# Finding the pressure that gives RuO4 (C2/c) a wanted lattice parameter b

The question is which pressure gives RuO4 (C2/c) a lattice parameter b of 4.1290 Å, allowing a deviation of 0.0100 Å. I answer it with VASP, at the r2SCAN+D3(BJ) level. Only the settings 0, 1.5, 3 and 6 GPa are open to calculation.

I start at 1.5 GPa and obtain 4.1974 Å. Because pressure usually shortens the lattice parameters, a value that is too high tells me which side to search. I choose 6 GPa and obtain 4.0250 Å. From the last two runs, a straight line points to about 3.3 GPa. At 3 GPa, the nearest available setting, the result is 4.1250 Å. The result falls inside the tolerance, and I stop the search at this point.

The following table collects the runs I have described, kept in the order I ran them.

| pressure (GPa) | b (Å) |
|---|---|
| 1.5 | 4.1974 |
| 6 | 4.0250 |
| 3 | 4.1250 |